**Finding a crystal with a chosen formation energy among crystals that contain zinc**

Target: formation energy of -0.51 eV/atom ± 0.10 eV/atom among 14 crystals that contain zinc. Candidates are calculated one by one with LDA in GPAW. The table lists the mean nearest-neighbour distance of each candidate, taken from earlier calculations.

| candidate | structure | mean nearest-neighbour distance (Å) |
|---|---|---|
| ZnBeHgS3 | P3m1 | 2.2130 |
| La2ZnGaAg4 | R-3m | 2.7493 |
| Zn3BeS4 | P3m1 | 2.2117 |
| ZnHg2S3 | P3m1 | 2.3964 |
| CaZnO2 | P-4m2 | 2.0486 |
| Zn3SiTe | Pmmm | 2.4615 |
| ZnSiN2 | R3m | 1.7666 |
| Zn2PH | P-6m2 | 2.2588 |
| Li6Zn2Pt6GeSn | Fmm2 | 2.5771 |
| ZnBeO2 | Pmn2_1 | 1.7038 |
| ZnAg3 | Cmmm | 2.7645 |
| ZnAlInS4 | I-4 | 2.2897 |
| Zn6Te2SeS3 | P3m1 | 2.3567 |
| Zn3Sn | Cu3Au type | 2.8655 |

For crystals that contain zinc, earlier results link mean nearest-neighbour distance and formation energy: where the mean nearest-neighbour distance is larger, the formation energy is mostly higher as well. This sets the order of the search. The first candidate is Zn6Te2SeS3. Its formation energy comes out as -0.63 eV/atom. To bring the value up, ZnHg2S3 is chosen for its larger mean nearest-neighbour distance (2.3964 Å). Result: -0.46 eV/atom. This crystal meets the target within the tolerance. The search stops here.